Search over biaxial strain in the (0001) plane for a given mean nearest-neighbour distance in ZrCu2P2 (P-3m1)

Calculations with PBEsol in VASP serve to determine the biaxial strain in the (0001) plane at which ZrCu2P2 (P-3m1) reaches a mean nearest-neighbour distance of 2.364 Å, within 0.002 Å. Calculations can be carried out only at the following settings: -0.8, 0, +0.8 and +1.6 %.

The search starts at 0 %, which gives 2.353 Å. So far the result is too low, and stretching a crystal usually moves its atoms apart. This points to +1.6 % as the next setting, which yields 2.375 Å. A straight line through the last two runs reaches the target at about +0.80 %. The nearest available setting is +0.8 %, which gives 2.364 Å. That result lies within the tolerance, so the search stops here after three runs.